We look among 10 crystals of space group R3m that contain nitrogen for one with a density of states near the Fermi level of 0.292 states/eV per atom, within 0.005 states/eV per atom. The candidates are calculated one after the other with WC, using Quantum ESPRESSO 7.5. Before these calculations, the structures were relaxed with PBEsol.

The candidates, with their known mean atomic mass, are listed in the following table.

```
candidate  mean atomic mass (u)
ZrNb4C2N3                  52.9
In2SbN                     91.4
TaWCN                      97.7
TaNbCN                     75.0
In2AsN                     79.6
TaVCN                      64.5
HfTaCN                     96.4
HfVCN                      63.9
TaMoCN                     75.7
HfNb4C2N3                  61.6
```

The choice is guided by earlier results for crystals of space group R3m that contain nitrogen, in which those with a higher mean atomic mass mostly have a lower density of states near the Fermi level. The search begins with HfNb4C2N3, for which the calculation gives 0.390 states/eV per atom. That is too high, so the next candidate is a crystal with a higher mean atomic mass: In2AsN, whose mean atomic mass is 79.6 u. It gives 0.189 states/eV per atom. From the last two results, a straight line suggests a mean atomic mass of about 70.4 u. The remaining candidate closest to this is TaNbCN (75.0 u), giving 0.294 states/eV per atom. The result fits the target, so this is the crystal in question. In all, three runs were made.